## Biaxial strain in the (001) plane and the minimum direct gap of MgScS2I (I-4m2)

We seek the biaxial strain in the (001) plane at which MgScS2I (I-4m2) has a minimum direct gap of 2.57 eV, within 0.01 eV. The answer comes from r2SCAN calculations in GPAW. Only the settings -1.5, -0.75, 0, +0.75 and +1.5 % are available for runs.

First, a run at 0 %. It gives 2.52 eV. This is too low. One run does not show which way to go. So a second run is made at +0.75 %. It gives 2.48 eV. By a linear estimate from the last two runs, the target lies near -0.94 %. The closest setting is -0.75 %. Its result is 2.55 eV. A linear estimate from the last two runs points to about -1.18 %. We run the closest setting, -1.5 %, and get 2.58 eV. This meets the target of 2.57 eV within the tolerance. The search ends after four runs.